Finding the biaxial strain in the (100) plane that gives K3TaNb2O9 (Amm2) a chosen band gap

The aim is a band gap of 2.361 eV for K3TaNb2O9 (Amm2), within 0.030 eV, and the setting to vary is the biaxial strain in the (100) plane. Each run is a PBEsol calculation in VASP. My calculations are limited to the following settings: 0, +1.5, +3 and +4.5 %.

Starting at 0 %, I find 1.898 eV. My first run used a setting at one end of the range, and the value came out too low. That leaves settings on one side only, so I try +1.5 % next, which gives 2.118 eV. A linear estimate based on the last two runs points to about +3.2 %. At +3 %, the nearest available setting, the result is 2.343 eV. This is close enough to the target of 2.361 eV, and the search ends after three runs.